# Searching crystals that contain indium for a target band gap

Which of 14 crystals that contain indium has a band gap of 4.7 eV, within 0.2 eV? We calculate the band gap with PBE0 in VASP, one candidate at a time. Structure relaxation precedes these calculations and uses PBEsol. Already known for each candidate is the mean atomic mass, listed here:

| candidate | structure | mean atomic mass (u) |
|---|---|---|
| Ga3InAs4 | P-4m2 | 78.0 |
| Sc3In2N5 | I4/mmm | 43.5 |
| Sc2AlInN4 | I-4m2 | 36.0 |
| In4SbAs3 | P3m1 | 100.7 |
| In2AsP | R3m | 83.9 |
| AlInAs2 | P-4m2 | 72.9 |
| Al3Ga2In2P7 | I-4m2 | 47.6 |
| GaInN2 | P3m1 | 53.1 |
| AlGaIn2P4 | Cm | 56.3 |
| AlGa2InO6 | P-3m1 | 37.7 |
| In2B3N5 | C2 | 33.2 |
| ScAlGaInO6 | Cm | 35.2 |
| In6As5P | P3m1 | 91.2 |
| Sc2AlInO6 | Cm | 32.8 |

Earlier results on crystals that contain indium guide the selection. Where the mean atomic mass is higher, the band gap is mostly smaller.

1. We start with AlGaIn2P4. Its band gap comes out as 2.7 eV.
2. The result falls short of the target. We move to a lower mean atomic mass and pick Sc2AlInO6 (32.8 u), which gives 5.3 eV.
3. The linear estimate from the last two results is a mean atomic mass of about 38.2 u. The nearest remaining candidate is AlGa2InO6, at 37.7 u, which gives 4.6 eV.

This is the crystal sought. The search takes three runs in all.